We look for a crystal among 8 crystals that contain zinc whose bulk modulus is 52.19 GPa, to within 3.00 GPa. Each candidate is calculated in turn, using PBE in GPAW.

The volume per atom of each candidate is known from earlier calculations. The values are listed below.

| candidate | structure | volume per atom (Å³) |
|---|---|---|
| MgZn5O6 | P31m | 12.311 |
| NbZn3 | Cu3Au type | 15.180 |
| MgZnBeTe3 | P3m1 | 28.658 |
| MnZn2Cu | P4/mmm | 13.214 |
| ScZn2Au | Heusler | 16.577 |
| Mg2ZnCdO4 | P3m1 | 13.328 |
| Zn3Te2Se | P6_3mc | 27.395 |
| YZnAlPd | F-43m | 18.274 |

For crystals that contain zinc, earlier results link the volume per atom and the bulk modulus. Where the volume per atom is larger, the bulk modulus is mostly lower. This guides the selection. Candidate one is MgZn5O6. Its calculated bulk modulus is 125.17 GPa. Too high, so we move to a larger volume per atom. The candidate is Zn3Te2Se, at 27.395 Å³. The calculation yields 47.14 GPa. This is too low. A crystal with a smaller volume per atom is next: YZnAlPd, with 18.274 Å³. It gives 93.26 GPa. The search does not find the wanted crystal. Its volume per atom is expected between 18.274 Å³ and 27.395 Å³, according to the results and the guiding rule. No untried candidate has a volume per atom in that interval. The best result so far belongs to Zn3Te2Se, with 47.14 GPa. This conclusion rests on three runs in total.